This section searches 13 crystals that contain phosphorus for a minimum direct gap of 1.027 eV within 0.100 eV, calculating one candidate at a time with PBEsol in VASP. Values of the formation energy are available for every candidate from prior calculations. They are given in the table.

| candidate | structure | formation energy (eV/atom) |
|---|---|---|
| LiPF4 | P-43m | -2.0751 |
| YZnPO | R-3m | -1.9433 |
| Cs4HgP2 | R-3m | -0.3811 |
| YAlP2 | P3m1 | -0.6743 |
| LiPN2 | I-42d | -0.9649 |
| Mg3SbP | P3m1 | -0.4667 |
| Al2Ga3InP6 | Cm | -0.4094 |
| Ga2BP3 | P3m1 | -0.1928 |
| GaBPN | Pmn2_1 | -0.4835 |
| B5P3N2 | Imm2 | -0.4312 |
| AlGa2P3 | C2 | -0.4588 |
| NaLiAsPN4 | I-4 | -0.4886 |
| Na3PS4 | I-43m | -0.9027 |

Among crystals that contain phosphorus, a higher formation energy has mostly gone with a smaller minimum direct gap in earlier results, and the choice is made accordingly.

The search begins with AlGa2P3. Its minimum direct gap is 1.513 eV. The result exceeds the target. The next candidate is therefore Ga2BP3, whose formation energy is higher at -0.1928 eV/atom. Its result is 0.880 eV. The last two results, connected by a straight line, point to a formation energy of about -0.2546 eV/atom. The next candidate is therefore Cs4HgP2, whose formation energy of -0.3811 eV/atom is closest. Its result is 1.139 eV. For the target of 1.027 eV, the required formation energy lies between -0.3811 eV/atom and -0.1928 eV/atom, as follows from the results collected and the rule applied in the search. No untried candidate has a formation energy within these bounds, so the search closes with no match. The closest result was that of Cs4HgP2, 1.139 eV.